Using PBEsol in ABINIT, we search for the share of Sc replaced by Ga at which the mean nearest-neighbour distance of ScN (zinc blende) equals 2.0292 Å within 0.0070 Å. The available settings are limited to 0, 25, 62.5, 75 and 100 %.

We start at 75 % and obtain 1.9765 Å.
The value is too low, but a single run cannot tell which way to move. At 100 % we get 1.9484 Å.
A straight line through the last two results meets the target at about 28 %, so we run at the nearest available setting, 25 %, and get 2.0309 Å.
With 2.0309 Å at 25 %, the target is met after three runs.